## Thickness of a film with (111) faces and the mean nearest-neighbour distance of Al2Pt (antifluorite)

This section asks one question. What thickness of a film with (111) faces gives Al2Pt (antifluorite) a mean nearest-neighbour distance of 2.5181 Å, within 0.0020 Å? Runs with PET-OMat-S in UPET settle it. We can compute results at 6.8, 10.2, 13.6 and 17 Å, and at no other setting.

We start at 13.6 Å. The result is 2.5447 Å.

This value is too high. With only one run, the direction is open. A second run at 6.8 Å gives 2.5182 Å.

This matches the target within the tolerance, so the search ends after two runs.